## Finding a suitable density among crystals of space group R-3

We have 14 crystals of space group R-3 and want one with a density of 4.4 g/cm³, within 0.1 g/cm³. The density is calculated for one candidate at a time, with LDA using Quantum ESPRESSO 7.5. The following table lists the candidates together with their mean atomic mass, which is already known.

| candidate | mean atomic mass (u) |
|---|---|
| MgSnO3 | 38.20 |
| LaI3 | 129.90 |
| MgTiO3 | 24.03 |
| NiPtF6 | 45.97 |
| Ba3CaO8 | 48.34 |
| LiAsO3 | 25.97 |
| Hf3CN | 112.30 |
| VOF | 28.65 |
| MnAuC2O6 | 37.19 |
| Li2TiMoO6 | 25.37 |
| CdSnO3 | 55.82 |
| MgSiO3 | 20.08 |
| MgGeO3 | 28.99 |
| La2MgHfO6 | 57.66 |

For crystals of space group R-3, a higher mean atomic mass has mostly gone together with a higher density in earlier results. We use this to decide which candidate to try.

The search starts with Ba3CaO8, which gives 5.0 g/cm³.

This is above the target. A lower mean atomic mass should help. MgSnO3 has a mean atomic mass of 38.20 u, and its result is 5.8 g/cm³.

Contrary to the rule of thumb, MgSnO3 takes us further from the target. This shows that the mean atomic mass is not the only thing that matters, and we go on. To bring the value down, MgSiO3 was calculated next, its mean atomic mass being 20.08 u and thus lower. The result was 3.9 g/cm³.

A straight line through the last two results puts the target at a mean atomic mass of about 24.85 u. Of the remaining candidates, Li2TiMoO6 comes nearest, with 25.37 u, and gives 4.4 g/cm³.

This matches the target within the tolerance, so this crystal is the one we were looking for.